# A crystal with the target maximum zone-centre phonon frequency without LO shift among crystals of three elements

To find which of 10 crystals of three elements has a maximum zone-centre phonon frequency without LO shift of 519.1 cm⁻¹ within 30.0 cm⁻¹, I calculated the candidates one by one with r2SCAN in the unnamed plane-wave code. The mean atomic mass of each candidate is already known and is listed in the following table.

| candidate | structure | mean atomic mass (u) |
|---|---|---|
| LiNbO3 | R3c | 30 |
| NaAlO2 | P4_12_12 | 20 |
| AlInAu6 | P4/mmm | 165 |
| LiNbSe3 | R3c | 67 |
| NaIO3 | P6_3 | 40 |
| GaIn3As4 | P3m1 | 89 |
| GaIn5N6 | P3m1 | 61 |
| AlInIr6 | P4/mmm | 162 |
| AlIn2Sb3 | Imm2 | 104 |
| MgSO4 | Cmcm | 20 |

I picked the next candidate using a trend seen in earlier results for crystals of three elements, where those with a higher mean atomic mass mostly have a lower maximum zone-centre phonon frequency without LO shift.

For the first candidate, NaIO3, the calculation gives 824.1 cm⁻¹. To bring the result down, I turned to GaIn3As4, which has a higher mean atomic mass of 89 u. Its result is 250.2 cm⁻¹. From a linear estimate based on the last two results, the target corresponds to a mean atomic mass near 66 u. The closest remaining candidate is LiNbSe3, with 67 u. Its result is 309.5 cm⁻¹. The value is below the target. Moving to a lower mean atomic mass, I calculated GaIn5N6, whose mean atomic mass is 61 u, and found 668.3 cm⁻¹. I stopped the search at this point. The results and the search rule put the wanted mean atomic mass between 61 u and 67 u, but no untried candidate lies in this interval. Of the crystals I computed, GaIn5N6 came closest, at 668.3 cm⁻¹.